Tuning the uniaxial stress of WMo3Te8 (Imm2) by strain along [010] under uniaxial stress

I want to know at what strain along [010] under uniaxial stress the uniaxial stress of WMo3Te8 (Imm2) comes to 0.9 GPa, within 0.1 GPa, and I determine this from rev-vdW-DF2 calculations run in VASP. Only the following settings can be run: -2.4, -1.2, +1.2 and +2.4 %.

Starting point: +1.2 %, with a result of 0.5 GPa. It is known that more stretching needs more tensile stress. The value I have is too low, so I stepped to +2.4 % on the appropriate side and obtained 0.9 GPa. That is within tolerance, so I stopped there.